## Looking through crystals that contain tin for a suitable elastic constant C11

Using GPAW with PBE, the elastic constant C11 is calculated for one candidate at a time, to find which of 12 crystals that contain tin has a value of 76.81 GPa, within 7.00 GPa. Earlier calculations give the volume per atom for every candidate, as shown in the following table.

```
candidate    structure  volume per atom (Å³)
SrCaSn2O6        Fm-3m                 13.57
PtSn2         fluorite                 23.34
SnO2          P4_2/mnm                 12.49
SnSe         rock salt                 27.64
Rb2SnBr6         Fm-3m                 36.91
CuHg2Sn        Heusler                 22.36
CuSnPF          P4/mmm                 17.81
SnC        zinc blende                 16.37
LaPt2Sn         P4/mmm                 21.90
SnO2             Fd-3m                 29.27
GeSnS2             R3m                 22.96
Fe3Sn            Fm-3m                 13.67
```

For crystals that contain tin, previous calculations suggest that a larger volume per atom usually goes together with a smaller value of the elastic constant C11. The search made use of this trend.

The first candidate is SnO2 (P4_2/mnm), and its elastic constant C11 comes out as 214.64 GPa. Since the result is above the target, a crystal with a larger volume per atom is chosen next. This is PtSn2, whose volume per atom is 23.34 Å³, and it gives 132.68 GPa. The last two results give a straight line. The target lies at a volume per atom of about 30.74 Å³. Of the candidates left, SnO2 (Fd-3m) is closest (29.27 Å³). It gives 86.27 GPa. The result lies above the target, so Rb2SnBr6 is tried next, as its volume per atom is larger (36.91 Å³). It gives 13.53 GPa. At this point the search has to end. The results so far, read together with the rule we followed, point to a volume per atom somewhere between 29.27 Å³ and 36.91 Å³, but there is no candidate left to try in that interval. Of the four runs, the one for SnO2 (Fd-3m) came nearest, giving 86.27 GPa.